Which value of the strain along [010] under uniaxial stress brings ZrTiSn2O6 (Pmm2) to the wanted uniaxial stress

I wanted to find the strain along [010] under uniaxial stress at which ZrTiSn2O6 (Pmm2) has a uniaxial stress of 2.235 GPa (tolerance 0.400 GPa), so I ran VASP 6.6.1 with PBEsol at several settings. Of all the settings, only -3, -1.5, +1.5 and +3 % are open to me for runs.

Starting at −1.5 %, I got a value of −1.973 GPa. The value so far was too low. Since more stretching needs more tensile stress, I knew which side to go to, and the next run at +1.5 % gave 2.088 GPa. Close enough to the target, so I stopped here.